At which biaxial strain in the (001) plane does the mean nearest-neighbour distance of RuO2 (rutile) reach 1.92 Å, within 0.01 Å? Calculations with GFN1-xTB in tblite answer this. The available settings are -2.4, -1.2, 0, +1.2 and +2.4 %, and no others can be run.

A first run at +1.2 % gives 1.90 Å. So far the result is too low. It is known that stretching a crystal usually moves its atoms apart. This points to +2.4 % as the next setting, which gives 1.92 Å. This result is close enough to the target, so no further run is needed.